Searching crystals of space group Cm for a chosen Debye temperature

We search among 12 crystals of space group Cm for one with a Debye temperature of 209.08 K. A difference of 30.00 K is allowed. Each candidate is calculated in turn with PET-MAD-S 1.6 in UPET.

Earlier calculations give the volume per atom of each candidate. The table below lists them.

```
candidate,volume per atom (Å³)
Al5SbAs3P3,22.4
Si7Sn5,25.8
WMoBiP3,17.1
Si4GeC5,10.7
In5Sb2As3,30.9
HfW2MoSi5,14.6
Hg4TeSe3,31.2
In6Sb2As2PN,27.2
TiNbCN,10.5
Si4Ge4SnC,19.8
Si4SnC5,11.4
Sc3AlInN5,11.0
```

Earlier results for crystals of space group Cm show a pattern. Those with a larger volume per atom mostly have a lower Debye temperature. We use this to choose the next candidate.

We start with Si4SnC5. The result is 885.80 K.

Too high. We need a larger volume per atom, so we take Hg4TeSe3 (31.2 Å³). It gives 121.39 K.

The straight line through the last two results reaches the target at a volume per atom of about 28.9 Å³, and In6Sb2As2PN (27.2 Å³) is closest among those left. It gives 228.02 K.

The result is close enough to 209.08 K, and the search stops here.